### Finding the biaxial strain in the (001) plane at which Al2O3 (C2/m) reaches a target density

To find the biaxial strain in the (001) plane that brings the density of Al2O3 (C2/m) to 3.461 g/cm³ (tolerance 0.004 g/cm³), we ran a series of PBE calculations in ABINIT. Within this study, runs can be made at 0, +0.5, +1 and +1.5 % and at no other setting.

Our initial setting of 0 % gives 3.513 g/cm³. At this stage the result was too high. It is known that stretching a crystal usually lowers its density, so +0.5 % was chosen next, giving 3.486 g/cm³. Linear estimation from the last two results places the target near +0.96 %, so we ran +1 %, which yields 3.459 g/cm³. The result agrees with the target of 3.461 g/cm³ within the tolerance, so the search stopped here.